One of 15 crystals of three elements is wanted with a band gap of 10.6 eV, within 0.3 eV. Candidates are calculated one at a time with r2SCAN0, using the unnamed code. These calculations started from structures already relaxed with PBEsol. The table below lists the mean atomic mass of each candidate, which is already known.

| candidate | mean atomic mass (u) |
|---|---|
| InBN2 (Cm) | 38 |
| In5As4P (I-4) | 90 |
| BPO4 (I-4) | 18 |
| ScInN2 (Cm) | 47 |
| Sc3AlN4 (Pmmm) | 27 |
| ScPO4 (I-4) | 23 |
| Hf3SnO8 (P-4m2) | 65 |
| HfSi4C5 (I-4m2) | 35 |
| Sc3GaN4 (Pmmm) | 33 |
| SiGeO4 (P2_1) | 27 |
| Li3LaBi2 (P-3m1) | 96 |
| AlPO4 (I-4) | 20 |
| Ga3In2P5 (R3m) | 59 |
| GaPO4 (I-4) | 27 |
| ZrTiO4 (Pmma) | 34 |

In earlier calculations on crystals of three elements, a higher mean atomic mass has mostly been accompanied by a smaller band gap, which gives the search a sensible direction. The search starts with InBN2, which gives 2.9 eV. Since the value is below the target, the search moves to a crystal with a lower mean atomic mass, namely BPO4 (18 u), which gives 10.6 eV. The result sits close enough to the target to settle the matter, and the search ends with this crystal after two runs.